Which of these 13 crystals of space group Pm that contain nitrogen has a band gap of 0.73 eV, within 0.10 eV? To find out, we calculate the band gap candidate by candidate, with r2SCAN in VASP. The crystal structures were not relaxed with the same method. That step had already been done with PBEsol. We already know the mean atomic mass of each crystal, and the table gives these values.

| candidate | mean atomic mass (u) |
|---|---|
| ZrSi5N8 | 24.6 |
| GaAs2N3 | 43.6 |
| Zr4HfTiN6 | 56.3 |
| HfTiCr2N2 | 59.7 |
| Si3GeSn2N8 | 36.2 |
| Zr3TiN2 | 58.3 |
| Hf3Si3N8 | 52.3 |
| ZnIn6SiN8 | 55.9 |
| Si4GeSnN8 | 29.7 |
| Na2Li2ScNbN4 | 25.4 |
| SiGe4SnN8 | 39.2 |
| ScGa2BN4 | 31.4 |
| AlB3N4 | 14.4 |

The choice is guided by what earlier results show for crystals of space group Pm that contain nitrogen. Within this group, a higher mean atomic mass mostly comes with a smaller band gap. The first candidate is HfTiCr2N2, and its band gap comes out as 0.00 eV. Since the value is too low, the next candidate should have a lower mean atomic mass. We take Hf3Si3N8, with 52.3 u, which gives 2.58 eV. From a linear estimate based on the last two runs, the target should lie at a mean atomic mass near 57.6 u. The closest candidate left is Zr3TiN2, with 58.3 u. Its result is 0.00 eV. A linear estimate gives a mean atomic mass of about 56.6 u. Among the remaining candidates, Zr4HfTiN6 comes closest at 56.3 u. It gives 0.00 eV. The result is below the target. We therefore choose a candidate with a lower mean atomic mass, namely ZnIn6SiN8 at 55.9 u, and obtain 0.37 eV. At this point the search has found no crystal that fits. The wanted mean atomic mass should lie between 52.3 u and 55.9 u, as the results and the guiding rule indicate, and no candidate left to try lies in that range. Across five runs, the closest value was 0.37 eV, for ZnIn6SiN8.